Search over share of Ag replaced by Na for the transverse speed of sound of AgCl (rock salt)

The question was at which share of Ag replaced by Na the transverse speed of sound of AgCl (rock salt) reached 1.2 km/s, within 0.1 km/s. It was answered with PET-OMAD-S calculations in UPET 0.3.1. Runs were available for 0, 25, 50 and 100 %, and only for these.

Starting at 50 %, the calculation returned 1.8 km/s. Too high so far. The direction could not be told from one run, so a run at 25 % was added, which gave 1.5 km/s. Since the last step had not gone far enough, the search continued to 0 %. The result was 1.2 km/s. With this the target of 1.2 km/s was met within the tolerance, and the search stopped.